One of 11 crystals of space group P6_3 is to be found whose band gap is 3.9 eV, to within 0.1 eV. PBE calculations in VASP 6.6.1 treat one candidate at a time. Known formation energies of the candidates, from earlier calculations:

```
candidate  formation energy (eV/atom)
AlTlSiO4                      -2.5082
SiSbAsO7                      -1.4975
RbLiSO4                       -1.9232
RbScSiO4                      -2.8957
KLiSO4                        -1.9261
La3AgSnS7                     -1.5099
NaLiSO4                       -1.8496
CsLiSO4                       -1.9204
RbGaSiO4                      -2.3359
GaI3O9                        -0.6428
La3AgSiS7                     -1.6149
```

Earlier results for crystals of space group P6_3 show that those with a higher formation energy mostly have a smaller band gap. This guides the choice.

1. For GaI3O9, the first candidate, the band gap is 3.3 eV.
2. The result is below the target. A lower formation energy is needed, so SiSbAsO7 (-1.4975 eV/atom) comes next and gives 2.1 eV.
3. SiSbAsO7 does not follow the guide, as its result moved away from the target. So more than formation energy matters, and the search continues. Since the value is too low, the next candidate has a lower formation energy: RbGaSiO4, with -2.3359 eV/atom. Result: 3.9 eV.

The search is over: this is the crystal sought. Total: three runs.